A search among crystals of space group R3m that contain oxygen for a given mean nearest-neighbour distance: progress report

Using SCAN in VASP, we calculate the mean nearest-neighbour distance of 15 crystals of space group R3m that contain oxygen one at a time until we find one at 2.0236 Å, within 0.0100 Å.

The following table lists the mean atomic mass of each candidate, known before the search.

| candidate | mean atomic mass (u) |
|---|---|
| AlInO3 | 38 |
| LuGaO3 | 59 |
| GaInO3 | 47 |
| NaNbO3 | 33 |
| NaAsCO | 31 |
| Sc2O3 | 28 |
| KBrO3 | 33 |
| KIO3 | 43 |
| K2IBrO6 | 38 |
| AlGaO3 | 29 |
| NaCNO | 16 |
| ScAlO3 | 24 |
| NaSiNO | 20 |
| BaTiO3 | 47 |
| LuAlO3 | 50 |

Within crystals of space group R3m that contain oxygen, earlier results link a higher mean atomic mass to a larger mean nearest-neighbour distance in most cases. This relation shapes the choice of candidates.

The search begins with ScAlO3, with a mean nearest-neighbour distance of 1.9078 Å.

The target lies higher, so we went to a crystal with a higher mean atomic mass: NaNbO3, at 33 u, which gives 2.0222 Å.

With this value inside the tolerance, the search is complete and this crystal is the answer.